We next determine the pressure that gives ScZnAlC2 (P-4m2) a band gap of 1.395 eV, within 0.008 eV, through a series of HSE06 calculations in VASP. The geometries used throughout were relaxed beforehand with PBEsol, a different method from the one used for the properties. Runs are available at 0, 4, 8 and 12 GPa and at no other settings.

At 0 GPa, the starting point, the result is 1.464 eV. Because the first run was already at a limit of the range and came out too high, the remaining choices all fall on one side. 8 GPa was next in line and produced 1.377 eV.

The results at 0 GPa and 8 GPa lie on either side of the target, so 4 GPa, which lies between them, is the next setting to try. It gives 1.418 eV. The target of 1.395 eV is bracketed by the results for 4 GPa and 8 GPa, adjacent settings, but both miss the tolerance. The best available choice is 8 GPa, giving 1.377 eV. Drawing a straight line between the two results, the target would be reached at about 6.2 GPa.